Tuning the density of Si3Sn4C9 (P3m1) by pressure

Calculations with rVV10, done in the unnamed code, are used to find the pressure at which the density of Si3Sn4C9 (P3m1) comes to 5.329 g/cm³, within a tolerance of 0.020 g/cm³. For reference, the available settings are 0, 2, 4, 6 and 8 GPa, and no others.

Starting at 0 GPa, the calculation gives 5.191 g/cm³. A value that is too low calls for a change of setting, and pressure raises the density. The next choice is 4 GPa, with a result of 5.444 g/cm³. The last two points define a straight line that meets the target at about 2.2 GPa. At 2 GPa, the closest available setting, the value is 5.331 g/cm³. With this, the target of 5.329 g/cm³ is reached within the tolerance, and no further runs are needed.